The aim was to find the pressure at which the volume per atom of Al4In3As4P3 (R3m) reached 22.0 Å³, within 0.1 Å³. Calculations with PET-OMAD-S+D3(BJ) in UPET were used. Runs were possible only at 0, 1.5, 3 and 4.5 GPa.

At 0 GPa, the first run gave 23.3 Å³. It is known that pressure lowers the volume per atom. Because the current value was too high, 3 GPa was chosen next. It gave 22.4 Å³. A linear estimate from the last two runs put the target near 4.3 GPa. The run at 4.5 GPa, the closest setting available, gave 22.0 Å³. That met the target of 22.0 Å³ within the tolerance, which closed the search.